At which biaxial strain in the (001) plane does the volume per atom of TiPt3Si4 (Pm) come to 14.87 Å³, within a tolerance of 0.02 Å³? This is established through calculations with PET-MAD-S 1.6 using UPET. Results can be obtained at -2.25, -1.5, -0.75 and 0 %, and at no other settings.

The starting point is 0 %, which gives 15.21 Å³. The result so far is too high. The relation that stretching a crystal usually gives it more volume determines the side on which the search continues, and the calculation at −0.75 % yields 15.11 Å³. The last two runs, joined by a straight line, indicate the target at roughly −2.55 %. The closest setting that can be used is −2.25 %, where the result is 14.87 Å³. This value lies within the tolerance, and the search concludes.